**VSnS4 (P2/m): matching a target volume per atom by varying the biaxial strain in the (100) plane**

The question was at which biaxial strain in the (100) plane the volume per atom of VSnS4 (P2/m) reached 19.340 Å³, within 0.030 Å³. We answered it with PBE+D3(BJ) calculations in the unnamed code. The available settings were -1.5, -0.75, 0, +0.75 and +1.5 %. No others could be used.

A first run at 0 % came out at 19.474 Å³.

We had a value that was too high. The physics was clear: stretching a crystal usually gives it more volume. So -0.75 % came next. Its result was 19.330 Å³. This lay within the tolerance of the target, so we stopped.